Sought: the biaxial strain in the (001) plane that gives NiCuRu2 (Pmmm) a volume per atom of 12.97 Å³, within 0.02 Å³. All runs were made with PET-OMat-S in UPET. No settings other than -1.5, 0, +1.5 and +3 % were considered in the calculations.

The first run, at 0 %, gives 12.65 Å³. The next run used +3 %, which gave 12.97 Å³. This setting was chosen on the side indicated by physics, since stretching a crystal usually gives it more volume and the preceding value was too low. This value lies within the tolerance, so the search was concluded after two runs.